### Search over biaxial strain in the (10-10) plane for a target band gap in Mg4SiGeO8 (P3m1)

Which biaxial strain in the (10-10) plane gives Mg4SiGeO8 (P3m1) a band gap of 3.671 eV, within 0.010 eV? Runs with PBEsol in VASP are used to find it. Runs are available only at 0, +0.75, +1.5 and +2.25 %.

At 0 %, the first run gives 3.908 eV.

The starting setting was the most extreme one available. Its value exceeded the target. Settings on the far side do not exist, so the search moved the other way. With +1.5 %, the value is 3.755 eV.

A straight line through the last two runs reaches the target at about +2.32 %. The nearest available setting is +2.25 %. It gives 3.673 eV.

The search finished after three runs. The last result is within the tolerance.